Using PBE in GPAW 26.7.0, we calculate the band gap of 11 crystals of space group I4_1md one by one until a value of 1.11 eV, within 0.10 eV, turns up. All structures used here come from a prior relaxation with PBEsol. For each candidate, the mean atomic mass is known in advance:

\begin{tabular}{lr}
\hline
candidate & mean atomic mass (u) \\
\hline
ZrHfO4 & 55.62 \\
TaP & 105.96 \\
ZrTaO4 & 56.03 \\
ZrRuO4 & 42.72 \\
NbN & 53.46 \\
CeAlSn & 95.27 \\
HfTiO4 & 48.39 \\
HfSiO4 & 45.10 \\
NbNO & 40.97 \\
NbAs & 83.91 \\
TiSiO4 & 23.32 \\
\hline
\end{tabular}

Earlier results for crystals of space group I4_1md point to a trend. A higher mean atomic mass mostly comes with a smaller band gap, so we pick candidates accordingly. We start with NbAs. Its band gap comes out as 0.00 eV. The result is below the target, which points to a crystal with a lower mean atomic mass. For ZrTaO4, with a mean atomic mass of 56.03 u, the value obtained is 0.00 eV. That's too low, so next is a crystal with a lower mean atomic mass: NbNO, at 40.97 u. It gives 1.09 eV. That matches the target within the tolerance. This crystal is the one we were looking for.